The aim is to find, among 12 crystals of two elements, one with a Debye temperature of 423 K (tolerance 20 K). Each candidate is calculated in turn with PET-MAD-S 1.6 in UPET.

The mean nearest-neighbour distance of each candidate is known from earlier calculations:

```
candidate             mean nearest-neighbour distance (Å)
ZnAg3 (Imm2)                                        2.790
SrLa (R-3m)                                         3.879
Ge7Pb3 (Cm)                                         2.565
CdSe (zinc blende)                                  2.657
WS3 (P6/mmm)                                        2.331
Mg2Ge (antifluorite)                                2.757
ScN (P6_3/mmc)                                      2.139
AuPd3 (Cu3Au type)                                  2.808
SeO3 (R-3c)                                         1.807
Si5Sn (P3m1)                                        2.390
NbMo5 (P2/m)                                        2.720
SiSn5 (P-3m1)                                       2.724
```

For crystals of two elements, previous results show a trend: larger mean nearest-neighbour distance, mostly lower Debye temperature. The choice of candidates follows it.

First candidate: NbMo5, with a Debye temperature of 398 K. Since the value is too low, a smaller mean nearest-neighbour distance is needed. CdSe, with 2.657 Å, gives 182 K. The rule of thumb fails for CdSe: its result is further from the target, so mean nearest-neighbour distance is not all that counts. Since the value is too low, a smaller mean nearest-neighbour distance is needed. ScN, with 2.139 Å, gives 604 K. Fitting a line through the last two results gives a mean nearest-neighbour distance of roughly 2.361 Å. Of the remaining crystals, Si5Sn comes closest with 2.390 Å, and gives 437 K. That is close enough to 423 K to be within the tolerance, so this crystal is the one sought.